Search over biaxial strain in the (0001) plane for a target mean nearest-neighbour distance of Ni2CuSn (P3m1)

The question addressed is at which biaxial strain in the (0001) plane the mean nearest-neighbour distance of Ni2CuSn (P3m1) reaches 2.534 Å, within 0.004 Å. This is answered by MACE-MPA-0 calculations in MACE. Calculations can be carried out only at the following settings: -4.5, -3, -1.5 and 0 %.

A first run was made at -3 %, giving 2.503 Å.

The result so far is too low. Given that stretching a crystal usually moves its atoms apart, the appropriate next setting is 0 %, and the value obtained with it is 2.553 Å.

A linear estimate from the last two runs places the target near -1.1 %. The closest available setting is -1.5 %, where 2.532 Å was obtained.

The tolerance is met, so the search is ended here.